**Finding a target minimum direct gap in crystals that contain scandium**

This search covers 14 crystals that contain scandium. The target is a minimum direct gap of 3.6 eV, within 0.2 eV, and each candidate gets its own G0W0@PBEsol run in VASP. The relaxed structures come from PBEsol. The table lists the known mean atomic mass of every candidate.

```json
[
  {"candidate": "ScInN2", "structure": "P4/mmm", "mean atomic mass (u)": 46.95},
  {"candidate": "Y2ScInN4", "structure": "P2/m", "mean atomic mass (u)": 49.20},
  {"candidate": "ScIn3N4", "structure": "Pm-3m", "mean atomic mass (u)": 55.68},
  {"candidate": "ScInO3", "structure": "R3m", "mean atomic mass (u)": 41.55},
  {"candidate": "ScGaO3", "structure": "R3m", "mean atomic mass (u)": 32.54},
  {"candidate": "ScAl2GaN4", "structure": "P3m1", "mean atomic mass (u)": 28.08},
  {"candidate": "ScInN2", "structure": "P-4m2", "mean atomic mass (u)": 46.95},
  {"candidate": "ScAl2N3", "structure": "P3m1", "mean atomic mass (u)": 23.49},
  {"candidate": "Y2ScAlO6", "structure": "P-6m2", "mean atomic mass (u)": 34.57},
  {"candidate": "ScAlInN3", "structure": "I4mm", "mean atomic mass (u)": 38.13},
  {"candidate": "ScInN2", "structure": "P-3m1", "mean atomic mass (u)": 46.95},
  {"candidate": "ScAlGa2O6", "structure": "Cm", "mean atomic mass (u)": 30.74},
  {"candidate": "YScTa2O8", "structure": "P2", "mean atomic mass (u)": 51.98},
  {"candidate": "Sc2GaInO6", "structure": "P-6m2", "mean atomic mass (u)": 37.04}
]
```

Among crystals that contain scandium, mean atomic mass and minimum direct gap mostly move in opposite directions: a higher mean atomic mass tends to mean a smaller minimum direct gap. This guides our choice.

The first candidate is ScInN2 (P-4m2). Its minimum direct gap comes out as 2.8 eV. The value is below the target. We move to a lower mean atomic mass and try ScInO3 (41.55 u), which gives 3.5 eV. ScInO3 reaches 3.5 eV and meets the target. In all, two runs were needed.